## Worked exercise: finding the biaxial strain in the (001) plane that gives YNi2B2C (I4/mmm) a chosen mean nearest-neighbour distance

Problem: at which biaxial strain in the (001) plane does the mean nearest-neighbour distance of YNi2B2C (I4/mmm) reach 1.8421 Å, within 0.0007 Å? We answer this with calculations using PBEsol in the unnamed plane-wave code. Only the settings -3, -2, -1 and 0 % are available for the calculations.

We begin at -3 %. The result is 1.8324 Å. The value so far is too low. We know that stretching a crystal usually moves its atoms apart. This tells us which side to search. The next setting is -2 %, and it gives 1.8375 Å. A straight line through the last two runs reaches the target at about -1.1 %. The nearest available setting is -1 %. It gives 1.8422 Å. This lies within the tolerance, so we are done.

All runs from this exercise are collected in the following table. The order is the order of calculation.

```
strain (%)  mean nearest-neighbour distance (Å)
-3                                       1.8324
-2                                       1.8375
-1                                       1.8422
```